The runs below search for the biaxial strain in the (110) plane that gives Cs3Sb (Fm-3m) a mean nearest-neighbour distance of 4.0318 Å, allowing 0.0006 Å either way. They were done with PBE in GPAW. Calculations exist at 0, +0.8, +1.6 and +2.4 %. Settings in between were not run.

The first run, at +1.6 %, gives 4.0363 Å. The result lies above the target. To learn which way to go, a second run is made at 0 %, giving 4.0437 Å. Drawing a straight line through the last two results puts the target near +2.57 %. The closest setting that can be used is +2.4 %, and it gives 4.0318 Å. That lies close enough to the target of 4.0318 Å, so no further runs are needed.